For Ge2BiSb3Te8 (Cm), the mean nearest-neighbour distance depends on the share of Te replaced by Se. The aim is a mean nearest-neighbour distance of 2.681 Å, within 0.010 Å. We calculate it with PBEsol in the unnamed code. Only the settings 0, 37.5, 50, 75 and 100 % can be computed. Values between them are not available.

The search starts at 0 %, which gives 2.828 Å. The value from the first run is too high. That run used the outermost setting, so nothing lies further in that direction. We therefore turn to 37.5 %, and obtain 2.732 Å. A straight line through the two latest results suggests about 57 %. Since 50 % is the nearest setting, we run there. It gives 2.721 Å.

Drawing a straight line through the last two points, we expect the target near 95 %. The run at 100 %, the nearest setting, gives 2.625 Å. On a linear estimate, the target lies at about 71 %. The nearest setting we can use is 75 %. There the value is 2.685 Å. That value falls within the tolerance, and the search stops here.